Screening of crystals that contain silicon for a specified minimum direct gap

Among 10 crystals that contain silicon, a crystal with a minimum direct gap of 1.4 eV, within 0.2 eV, was sought by calculating the minimum direct gap of one candidate after another with PBE0 in VASP 6.6.1. All calculations start from geometries that had been relaxed with r2SCAN.

For all candidates, the mean atomic mass is known beforehand, as shown below.

```json
[
  {"candidate": "Si3SnO8 (C2/m)", "mean atomic mass (u)": 28},
  {"candidate": "FeSi (P2_13)", "mean atomic mass (u)": 42},
  {"candidate": "SnSiO4 (P321)", "mean atomic mass (u)": 35},
  {"candidate": "Si3Ge5 (Cm)", "mean atomic mass (u)": 56},
  {"candidate": "Si3CO8 (C2/m)", "mean atomic mass (u)": 19},
  {"candidate": "TiSiO4 (F-43m)", "mean atomic mass (u)": 23},
  {"candidate": "SiSn3O8 (R-3)", "mean atomic mass (u)": 43},
  {"candidate": "Si2GeSnO8 (C2)", "mean atomic mass (u)": 31},
  {"candidate": "Sc3Si2N3O4 (I-4m2)", "mean atomic mass (u)": 25},
  {"candidate": "CdSiSbAs (I2_12_12_1)", "mean atomic mass (u)": 84}
]
```

The choice was guided by earlier results for crystals that contain silicon, in which a higher mean atomic mass usually accompanied a smaller minimum direct gap.

For Sc3Si2N3O4, the first crystal calculated, the minimum direct gap is 4.2 eV.

As the value is above the target, Si3Ge5 is chosen next for its higher mean atomic mass of 56 u, and it gives 1.5 eV.

This crystal is therefore the one that was sought, and the search ended there.